We determine at what thickness of a film with (100) faces the mean nearest-neighbour distance of GeO2 (rutile) comes to 1.8769 Å within a tolerance of 0.0020 Å. The calculations are carried out with PBE in VASP. The setup permits computations at 4.5, 6.7, 9 and 11.2 Å, and no further settings are included in the series.

We begin at 4.5 Å, where the calculation yields 1.8369 Å. With the first run placed at the outermost setting and its result below the target, every remaining candidate lies on one side. The next step is 9 Å, and it gives 1.8717 Å.

The last step went in the right direction but not far enough, so we continue further to 11.2 Å, which gives 1.8775 Å. That is close enough to the target, so the search stops at this point, having taken three runs.